TiAl3 (I4/mmm): density controlled by pressure

Which pressure gives TiAl3 (I4/mmm) a density of 3.30 g/cm³, to within 0.01 g/cm³? PBE runs in the unnamed code settle this. Runs are possible only at the following settings: -2, -1, 0, 7, 15, 30, 50, 75 and 100 GPa.

A first run at 7 GPa yields 3.56 g/cm³. So far the value is too high, and pressure raises the density. Hence the next run uses −2 GPa. Result: 3.29 g/cm³. The target 3.30 g/cm³ is met within the tolerance, and the search ends.